### Ti2SnPbO6 (P4/mmm): the pressure required for a prescribed lattice parameter c

The aim was to find the pressure that brings the lattice parameter c of Ti2SnPbO6 (P4/mmm) to 7.875 Å, within a tolerance of 0.004 Å, on the basis of PET-OMat-S calculations carried out in UPET. Runs can be carried out only at 0, 1.5, 3, 4.5 and 6 GPa, with no intermediate settings.

At 0 GPa, the initial run returns 7.920 Å. So far the value is too high. It is known that pressure usually shortens the lattice parameters, and the search therefore continues with 1.5 GPa, for which we obtain 7.897 Å. The linear estimate based on the last two runs is about 2.9 GPa, and the closest setting that can be used, 3 GPa, gives 7.875 Å. The result lies close enough to 7.875 Å to fall within the tolerance, and no further runs are needed.